The question is which of 10 films that contain tungsten reaches a surface energy of 3.147 J/m², with a tolerance of 0.040 J/m². Candidates are calculated individually with EAM in LAMMPS.

Earlier calculations give the mean nearest-neighbour distance for every candidate, as shown in the following table.

| candidate | crystal structure | film | mean nearest-neighbour distance (Å) |
|---|---|---|---|
| WMo(001) | P2_1/m | 15.4 Å | 2.696 |
| W3Mo(010) | Cmmm | 4.5 Å | 2.697 |
| WMo3(0001) | R-3m | 4.5 Å | 2.613 |
| TaW6(010) | Fmmm | 6.7 Å | 2.732 |
| TaWMo(110) | I4mm | 9.0 Å | 2.725 |
| Ta2W3Mo(010) | Cmm2 | 6.8 Å | 2.743 |
| W2Mo5(100) | C2/m | 9.4 Å | 2.669 |
| TiW4(0001) | R-3m | 13.8 Å | 2.704 |
| WMo2(001) | I4/mmm | 18.8 Å | 2.736 |
| Ta3WMo2(101) | P4/mmm | 6.1 Å | 2.735 |

The candidates are films that contain tungsten. For such films that contain tungsten, earlier results link a larger mean nearest-neighbour distance with a lower surface energy in most cases. The choice relies on this link.

1. The first candidate is Ta2W3Mo(010), with a surface energy of 2.288 J/m².
2. Since the value is below the target, a crystal with a smaller mean nearest-neighbour distance is chosen next. This is W2Mo5(100) (2.669 Å), which gives 3.169 J/m².

The value falls inside the tolerance. This is the crystal the search was for.